At which biaxial strain in the (110) plane does the mean nearest-neighbour distance of BN (zinc blende) come to 1.568 Å, within 0.001 Å? This was determined from PBE+D3 calculations in GPAW 26.7.0. Within this study, runs can be made at 0, +1, +2 and +3 % and at no other setting.

At +2 %, the initial calculation yields 1.572 Å. At this stage the result was too high. It is known that stretching a crystal usually moves its atoms apart, so 0 % was chosen next, giving 1.565 Å. Linear estimation from the last two results places the target near +0.9 %, so we ran +1 %, which yields 1.569 Å. The result agrees with the target of 1.568 Å within the tolerance, so the search stopped here.